### Finding a crystal with a given minimum direct gap among crystals of the CdI2 type

The question is this. Which of 11 crystals of the CdI2 type has a minimum direct gap of 2.28 eV, within 0.20 eV? The minimum direct gap is calculated for one candidate at a time, with PBE+D3(BJ) in the unnamed code.

The table below gives the shortest interatomic distance of each candidate, taken from earlier calculations.

| candidate | shortest distance (Å) |
|---|---|
| MgH2 | 1.96 |
| SnSe2 | 2.73 |
| SiO2 | 1.80 |
| PbI2 | 3.24 |
| ZrS2 | 2.56 |
| BeI2 | 2.66 |
| HfO2 | 2.11 |
| CeO2 | 2.27 |
| ZrSe2 | 2.68 |
| SnS2 | 2.58 |
| MgI2 | 2.91 |

Earlier results suggest a rule that holds for crystals of the CdI2 type. Where the shortest interatomic distance is larger, the minimum direct gap is mostly smaller. We follow this rule in choosing candidates.

A first calculation, for HfO2, gives a minimum direct gap of 4.87 eV.

The value is too high. A larger shortest interatomic distance is called for, so SnSe2 comes next (2.73 Å). The result is 0.82 eV.

The last two results define a straight line. It reaches the target at a shortest interatomic distance of about 2.51 Å. Among those left, ZrS2 is closest, at 2.56 Å, and gives 1.41 eV.

A straight line through the last two results puts the target at a shortest interatomic distance of about 2.31 Å. Of the remaining candidates, CeO2 comes nearest, at 2.27 Å. It gives 2.40 eV.

This is the crystal we were looking for.